Which biaxial strain in the (001) plane yields a band gap of 2.20 eV (within 0.01 eV) for Sr2TiO4 (I4/mmm)? We answer with PBEsol calculations in Quantum ESPRESSO. The set of possible settings consists of -3, -2, -1 and 0 % and nothing in between.

The search begins at 0 %, which gives 2.00 eV. We start at the end of the available settings, and the value comes out too low. The remaining settings all lie on one side, so we take -2 % next and find 2.13 eV. The last two runs, joined by a straight line, reach the target near -3.1 %. The run at -3 %, the nearest setting, returns 2.20 eV. The result meets the target 2.20 eV within the tolerance, and we stop here after three runs.